Among 9 crystals of space group I4/mmm that contain fluorine, one with a longitudinal speed of sound of 4.42 km/s (tolerance 0.10 km/s) is sought. The longitudinal speed of sound is calculated candidate by candidate using PET-MAD-S 1.6 in UPET. For each candidate, the mean atomic mass is known in advance:

```
candidate   mean atomic mass (u)
K2MgF4                        25
Zn3Br4F2                      62
Rb2MgF4                       39
K2AgF4                        37
Cd2PbF6                       61
SrCa2F6                       31
Na2MgF4                       21
K2Na3F5                       24
Zn2CdBr4F2                    67
```

Earlier results for crystals of space group I4/mmm that contain fluorine show that those with a higher mean atomic mass mostly have a lower longitudinal speed of sound, which guides the choice of candidate.

First, Na2MgF4 is calculated: 6.22 km/s. Too high, so Cd2PbF6 is chosen next for its higher mean atomic mass of 61 u. Its result is 4.36 km/s. That matches the target of 4.42 km/s, and the search stops after two runs.